Calculations with SCAN in VASP 6.6.1 search 11 films that contain sulfur for an electron affinity of 4.19 eV, within 0.10 eV. One candidate is calculated at a time. The crystal structures had been relaxed with PBE before these calculations.

For each candidate, the band gap was calculated earlier. These values appear below.

| candidate | crystal structure | film | band gap (eV) |
|---|---|---|---|
| ZnS(10-10) | P6_3mc | 16.7 Å | 2.226 |
| Pb2SeS(11-20) | R-3m | 10.8 Å | 0.260 |
| AlCuS2(110) | I-42d | 9.4 Å | 1.716 |
| Li2ScBiS4(010) | C2/m | 7.6 Å | 2.595 |
| BeCd2Se2S(010) | Imm2 | 12.3 Å | 1.715 |
| In2SeS(100) | Pmn2_1 | 8.2 Å | 1.550 |
| Cs2TeC2SN2(100) | – | 8 Å, Te at the surface | 4.093 |
| PbS(110) | rock salt | 4.2 Å | 2.007 |
| Sn2SeS(100) | Pmn2_1 | 8.2 Å | 1.143 |
| Mg2SeS(11-20) | P3m1 | 10.3 Å | 3.507 |
| LaCuSO(11-20) | P-6m2 | 8.0 Å | 2.027 |

Among films that contain sulfur, a larger band gap mostly goes with a smaller electron affinity, according to earlier results. The search made use of this.

1. The search begins with Cs2TeC2SN2(100), which gives 1.27 eV.
2. The result is too low. The next crystal, Sn2SeS(100), has a smaller band gap of 1.143 eV. It yields 4.12 eV.

The crystal meets the condition. The search took two runs.